Adjustment of biaxial strain in the (0001) plane to set the mean nearest-neighbour distance of Li8VO6 (R-3)

Calculations with CHGNet 0.3.0 in the chgnet package were used to find the biaxial strain in the (0001) plane giving Li8VO6 (R-3) a mean nearest-neighbour distance of 1.9694 Å, within 0.0010 Å. The set of settings was fixed in advance at 0, +0.75, +1.5 and +2.25 %, so runs could be made at these values only.

At 0 %, the first run gave 1.9464 Å. With the value so far too low, the search moved to the side indicated by the physics, because stretching a crystal usually moves its atoms apart. The run at +1.5 % gave 1.9654 Å.

The right way, but not far enough: a run at +2.25 %, further along, gave 1.9727 Å. No setting met the tolerance. The target of 1.9694 Å lay between the results for the neighbouring settings +1.5 % and +2.25 %, but neither was close enough. The closer of the two was +2.25 %, with 1.9727 Å. A straight line between the two results reached the target at about +1.91 %.